The target is a volume per atom of 16.151 Å³ ± 0.900 Å³. Among 14 crystals that contain strontium, candidates are calculated one by one using SevenNet-l3i5 (SevenNet 0.13.0).

Known values of mean atomic mass for all candidates are as follows.

| candidate | structure | mean atomic mass (u) |
|---|---|---|
| Sr2TaSnO6 | P4/mmm | 57.09 |
| BaSrZrHfO6 | P4mm | 59.07 |
| Sr2ZrHfO6 | Pmna | 54.09 |
| Sr3GeS | P3m1 | 73.51 |
| Sr4MgZnN4 | Cmmm | 49.62 |
| SrZr2SnO6 | P4/mmm | 48.48 |
| Sr2SiGeO6 | Pmma | 37.19 |
| Sr2HfSnO6 | P4/m | 56.84 |
| Sr2NbPO6 | P4/mmm | 39.51 |
| Sr2TeSeO6 | Pm | 47.78 |
| Sr2Si | antifluorite | 67.78 |
| SrZrO3 | P4mm | 45.37 |
| BaSrIrO4 | I4mm | 68.74 |
| SrCaTi2O6 | I-42m | 31.94 |

The selection is guided by earlier results for crystals that contain strontium: in these, mean atomic mass and volume per atom mostly increase together. Starting with Sr4MgZnN4, the volume per atom is 19.967 Å³. Since the result is too high, the next candidate has a lower mean atomic mass. SrZrO3, with 45.37 u, gives 14.895 Å³. The last two points, taken as linear, give a mean atomic mass of about 46.42 u for the target. The nearest remaining candidate, Sr2TeSeO6 with 47.78 u, gives 16.595 Å³. As this result lies within tolerance of the target value, this crystal is the one sought.